At which strain along [001] under uniaxial stress does the mean nearest-neighbour distance of BeBr2 (Ibam) reach 2.189 Å, within 0.001 Å? PBE+D3(BJ) calculations in Quantum ESPRESSO answer this. The available settings are -3.6, -2.4, -1.2 and 0 %, and no others.

At −1.2 %, the first result is 2.186 Å.

The current result is too low. Because stretching a crystal usually moves its atoms apart, the step goes to 0 %. It gives 2.189 Å.

The result is close enough to 2.189 Å, and the search ends here.